## Finding the strain along [0001] under uniaxial stress that gives GaIn3O6 (R3) a chosen volume per atom

This example asks at which strain along [0001] under uniaxial stress the volume per atom of GaIn3O6 (R3) equals 11.808 Å³, to within 0.010 Å³. We answer it by calculations in UPET 0.3.1 with PET-MAD-S 1.6. Calculations are available only at the following settings: -2.4, -1.2, 0, +1.2 and +2.4 %.

The first run, at 0 %, gives 11.877 Å³.
The value so far is too high. Since stretching a crystal usually gives it more volume, the next setting should lie on the side this indicates, so we try −1.2 %. It gives 11.804 Å³.
That is close enough to 11.808 Å³, and the search stops after two runs.